## Finding the pressure that gives AgW3 (P2/m) a wanted mean nearest-neighbour distance

Our aim is to tune the pressure until the mean nearest-neighbour distance of AgW3 (P2/m) equals 2.682 Å within 0.001 Å, with every step computed using MACE-MPA-0 in MACE 0.3.16. The settings available for the runs are limited to 0, 2.5, 5 and 7.5 GPa.

At 0 GPa, the initial run gives a value of 2.690 Å. The result up to this point is too high. It is known that pressure usually brings the atoms closer together, so the setting has to be shifted accordingly, and with 2.5 GPa the calculation gives 2.682 Å. That is within the tolerance around the target of 2.682 Å, which brings the search to an end.